Target: an effective electron mass of 0.433 mₑ, within 0.020 mₑ. Candidates: 13 crystals that contain nitrogen. Each is calculated in turn with PBE in CP2K. Before these calculations, all structures had been relaxed with PBEsol.

Known band gap, taken from earlier calculations, per candidate:

| candidate | band gap (eV) |
|---|---|
| TaNb5N10 (Cm) | 0.8 |
| CaAlTlN2 (Cm) | 1.4 |
| ZrZnN2 (Ima2) | 0.9 |
| HfSnN2 (Ima2) | 1.6 |
| Sn3N4 (I-43d) | 0.5 |
| AlGaInN3 (Imm2) | 1.2 |
| ScAlIn2N4 (R3m) | 1.6 |
| Y3Sc2GaN6 (P3m1) | 0.3 |
| HfSn5N8 (F-43m) | 1.0 |
| YInN2 (P-3m1) | 0.8 |
| Hf2AgN3 (R-3m) | 1.7 |
| Ga3InN4 (Amm2) | 0.8 |
| GaIn3N4 (C2/m) | 0.3 |

Trend for crystals that contain nitrogen: larger band gap, mostly larger effective electron mass. Used to guide the search.

Starting with AlGaInN3 gives an effective electron mass of 0.155 mₑ. This is too low. The next candidate is Hf2AgN3, whose band gap is larger, at 1.7 eV. It gives 0.444 mₑ. This is the crystal searched for. The search ends.